One of 14 crystals of four elements is to be found whose mean nearest-neighbour distance is 2.051 Å, to within 0.030 Å. r2SCAN+D3(BJ) calculations in the unnamed plane-wave code treat one candidate at a time. The mean atomic mass of each candidate is already known:

```
candidate    structure  mean atomic mass (u)
NaLaTi2O6       P4/mmm                  35.4
ZnHgTeSe          P3m1                 118.1
Al2In2BiAs3       Amm2                  89.7
GeSnSe2S2           Pm                  68.9
AgHgAsTe3           Cc                 127.7
MgHg4Te4Se         R3m                 141.6
H4SeCN2         P2_1/c                  15.4
Mg2Bi3SbO12       Cmm2                  55.0
AgHgAsO3            Cc                  71.9
SrMgTi2O6        Fm-3m                  30.4
Zr3Hf4TiS16      P-3m1                  64.5
WMoSe2S2         P-6m2                  83.6
GaInAsP             Cm                  72.6
TaNbW2S8            Cm                  74.8
```

The choice uses a trend from earlier results for crystals of four elements: where the mean atomic mass is higher, the mean nearest-neighbour distance is mostly larger.

First candidate: AgHgAsTe3, with 2.675 Å. The result is above the target. A lower mean atomic mass is needed, so GaInAsP (72.6 u) comes next and gives 2.449 Å. Too high, so next a crystal with a lower mean atomic mass: NaLaTi2O6, at 35.4 u. It gives 2.076 Å. With this result the target 2.051 Å is met, and this crystal is the answer.